# Which pressure gives the target volume per atom for NiPtSi (half-Heusler)

I wanted to find the pressure at which NiPtSi (half-Heusler) had a volume per atom of 13.1 Å³, to within 0.1 Å³, and ran AM05 calculations in SIESTA to find it. Only the settings 0, 5, 10, 15 and 20 GPa were available for runs, so I could not check anything in between.

My first run was at 0 GPa. It gave 14.2 Å³. Since pressure lowers the volume per atom and the current value was too high, the next run went to 5 GPa. That run gave 13.9 Å³. A straight line through the last two runs reached the target at about 18.3 GPa. The nearest available setting was 20 GPa, which gave 13.1 Å³. Since that was close enough to 13.1 Å³, no further runs were needed.